### Selection among crystals that contain magnesium by band gap

The search covers 14 crystals that contain magnesium. Target: a band gap of 1.0 eV, tolerance 0.2 eV. Each candidate is calculated separately with MS2 in VASP. Structures: relaxed in advance with r2SCAN, not with the method used for these values. Each candidate's mean atomic mass is available in advance, as listed:

```
candidate       structure  mean atomic mass (u)
MgZnTe2               R3m                  86.2
Mg2PbSe2S          Cmc2_1                  74.3
LaYMgO4              Aem2                  45.2
MgSO4                Cmcm                  20.1
Mg2Hg2Ge3PbAs8         C2                  92.1
Mg2SeS               P3m1                  39.9
MgZnS2                 Cm                  38.5
Mg7Pd3              Im-3m                  48.9
Mg6Te4SeS            C222                  63.9
Mg4TiSiO8            P3m1                  21.5
MgHgGePbAs4           I-4                 100.6
Mg2Hg2GePb3As8         C2                 109.0
MgIn2Se4            I-42m                  81.4
MgPbSeS             P-6m2                  85.6
```

Among crystals that contain magnesium, mean atomic mass and band gap mostly move in opposite directions in earlier results: a higher mean atomic mass goes with a smaller band gap. The search uses this. First run: MgZnS2, giving 3.3 eV. The result is above the target, so the next candidate has a higher mean atomic mass: Mg2PbSe2S, at 74.3 u. It gives 2.3 eV. To bring the value down, a crystal with a higher mean atomic mass is taken: Mg2Hg2Ge3PbAs8, at 92.1 u. Its result is 0.0 eV. A straight line through the last two results places the target at a mean atomic mass of about 84.4 u. Of the remaining candidates, MgPbSeS is nearest, at 85.6 u, and gives 0.9 eV. The target of 1.0 eV is met by this crystal, and the search stops here.